Here it is shown how one of 10 crystals that contain sulfur can be found with a band gap within 0.04 eV of 1.46 eV. Each calculation is made with GLLB-SC in GPAW and covers a single candidate. A different method, r2SCAN+rVV10, had been used to relax the crystal structures before these calculations were made. The following table lists the mean atomic mass of each candidate, which is already known.

```
candidate	structure	mean atomic mass (u)
Ge4Se3S	Pm	69.9
SnPbSeS	Amm2	109.2
PbS	rock salt	119.6
Mo4Te5Se2S	Cm	101.0
Mo4Te5SeS2	Cm	97.1
Mo2TeSe2S	P3m1	84.9
MoS2	R3m	53.4
Pd2SiGeS6	Cm	50.6
MgSnS2	P4/nmm	51.8
W2Te2SeS	P3m1	122.3
```

For crystals that contain sulfur, the mean atomic mass and the band gap have mostly moved in opposite directions in earlier results: a higher mean atomic mass went with a smaller band gap. The next candidate is chosen on this basis.

First, SnPbSeS is calculated, and a value of 1.29 eV is found. A lower mean atomic mass should bring the value up, so Mo4Te5SeS2 is chosen, with 97.1 u. Its result is 0.70 eV. The result for Mo4Te5SeS2 has moved away from the target, against the rule of thumb. So mean atomic mass is not all that counts, and the search is continued. A lower mean atomic mass should bring the value up, so MgSnS2 is chosen, with 51.8 u. Its result is 1.45 eV. Since the result is close enough to the target, 1.46 eV, this crystal is taken as the answer.